The aim is a mean nearest-neighbour distance of 2.2144 Å (within 0.0300 Å) among 15 crystals that contain silver. PBE calculations in VASP 6.6.1 treat one candidate at a time.

Known values of mean atomic mass for all candidates are given in the following table.

<table>
<tr><th>candidate</th><th>mean atomic mass (u)</th></tr>
<tr><td>Cu5AgSn2 (Pmm2)</td><td>82.9</td></tr>
<tr><td>ScAg (CsCl type)</td><td>76.4</td></tr>
<tr><td>CuAg2Sn (Pm)</td><td>99.5</td></tr>
<tr><td>K2CrAgF6 (Fm-3m)</td><td>35.2</td></tr>
<tr><td>Y2AlAg5 (R-3m)</td><td>93.0</td></tr>
<tr><td>AgReS4 (Fd-3m)</td><td>70.4</td></tr>
<tr><td>KAgBr2 (P-3m1)</td><td>76.7</td></tr>
<tr><td>MnAl2Ag (P4/mmm)</td><td>54.2</td></tr>
<tr><td>GdAgS2 (R3m)</td><td>82.3</td></tr>
<tr><td>Ga2Fe3Co3Ag2 (P4mm)</td><td>70.0</td></tr>
<tr><td>La2ZnAg (P4/mmm)</td><td>112.8</td></tr>
<tr><td>GaInAg2Te4 (I-42m)</td><td>113.8</td></tr>
<tr><td>KAgSnF6 (F-43m)</td><td>42.2</td></tr>
<tr><td>Tl2Ag2AsCl (Pmn2_1)</td><td>122.5</td></tr>
<tr><td>MgCd2Ag4Sn (R-3m)</td><td>99.9</td></tr>
</table>

Among crystals that contain silver, a higher mean atomic mass has mostly gone with a larger mean nearest-neighbour distance in earlier results. The choice of candidates follows this trend.

First in line is Y2AlAg5, with a mean nearest-neighbour distance of 2.9261 Å.

Next is K2CrAgF6, whose mean atomic mass of 35.2 u is lower. Its result is 2.2073 Å.

The result matches the target of 2.2144 Å, so this crystal is the one sought.